We look for the strain along [010] under uniaxial stress that brings the density of TiVGe4 (F222) to 6.847 g/cm³, allowing a deviation of 0.007 g/cm³. The runs are PET-OMat-S calculations carried out in UPET. Here the available settings are 0, +1, +2 and +3 %, and results exist for no others.

The search opens with a run at 0 %, which gives 6.942 g/cm³. We know that stretching a crystal usually lowers its density. With the value so far too high, this tells us to continue with +2 %, and that run yields 6.849 g/cm³. This meets the target of 6.847 g/cm³ within the tolerance, which ends the search.